We want to find the share of Ge replaced by Si at which LiFe6Ge4 (R-3m) has a mean nearest-neighbour distance of 2.399 Å, to within 0.003 Å, using PET-OMat-S in UPET. Only the settings 0, 25, 50, 75 and 100 % are available for runs, so the search is limited to these.

The first run, at 50 %, gives 2.427 Å. That is above the target. To see which way the value moves, we also ran at 0 % and obtained 2.464 Å.

The last step went the wrong way, so the next run is on the other side, at 75 %. It gives 2.407 Å. The last step went the right way but not far enough, so the next run goes further, to 100 %. It gives 2.400 Å. This lies within the tolerance of the target, so the search ends here, after four runs.